### Fermi velocity of AlRu (CsCl type) as a function of pressure

Goal: the pressure where AlRu (CsCl type)'s Fermi velocity comes to 5.43 ×10⁵ m/s, within 0.01 ×10⁵ m/s. Calculations are done with RPBE in SIESTA 5.4.2. Runs are possible only at 0, 2.5, 5 and 7.5 GPa.

Start at 0 GPa. The result is 5.35 ×10⁵ m/s. Run one used an end setting and came out too low. That leaves settings on one side only. Next is 2.5 GPa, which gives 5.43 ×10⁵ m/s. This is within the tolerance. The search ends.